### Biaxial strain in its plane as a handle on the ionisation energy of GeSe (single layer)

Task: find the biaxial strain in its plane at which the ionisation energy of GeSe (single layer) reaches 4.377 eV, within 0.030 eV. Each trial is a PBEsol calculation in VASP. For this exercise, the available settings are limited to 0, +0.8, +1.6 and +3.2 %.

At 0 %, the first run gives 4.301 eV. Since the starting setting was an extreme one and its result came out too low, the search can only move in one direction. Trying +1.6 % gives 4.565 eV. The last two runs, joined by a straight line, point to about +0.46 %. At +0.8 %, the nearest setting available, the result is 4.439 eV. In the end, neither 0 % nor +0.8 % gives a result within the tolerance, although 4.377 eV lies between their results and the two settings are neighbours. The closer one is +0.8 %, at 4.439 eV. A straight line through both results hits the target near +0.44 %.

All the runs from this section are collected in the following table, in the order they were carried out.

| strain (%) | ionisation energy (eV) |
|---|---|
| 0 | 4.301 |
| 1.6 | 4.565 |
| 0.8 | 4.439 |